Searching crystals that contain silicon for a target minimum direct gap

This part records a search among 12 crystals that contain silicon for a minimum direct gap of 2.766 eV, within 0.100 eV. Each candidate was calculated on its own with WC in SIESTA. All structures come from an earlier relaxation with PBEsol, and I used them as they were. The table below gives the known mean atomic mass of every candidate.

| candidate | structure | mean atomic mass (u) |
|---|---|---|
| Si2Se3S | C2 | 54.19 |
| SiGe | R-3m | 50.36 |
| Si3Ge2SnN8 | C2 | 32.88 |
| SiO2 | C2 | 20.03 |
| Si4GeC5 | R3m | 24.50 |
| TiSiO4 | C2 | 23.32 |
| SiC | zinc blende | 20.05 |
| HfSi4C5 | R3m | 35.09 |
| Si3N4 | P6_3/m | 20.04 |
| Si3GeO8 | C2/m | 23.74 |
| ZnSiO3 | C2/m | 28.29 |
| SiGeO4 | I4_1md | 27.45 |

In my earlier results for crystals that contain silicon, those with a higher mean atomic mass mostly have a smaller minimum direct gap. I used this to guide the choice, but only within crystals that contain silicon. I started with HfSi4C5, whose minimum direct gap came out as 1.327 eV. To bring the value up, I turned to a crystal with a lower mean atomic mass. That was TiSiO4, at 23.32 u, which gave 3.481 eV. From a linear estimate through the last two results, the target lies near a mean atomic mass of 27.23 u. The closest remaining candidate is SiGeO4, at 27.45 u. It gave 2.816 eV. The value is close enough to 2.766 eV, so this crystal is the one I wanted, found after three runs.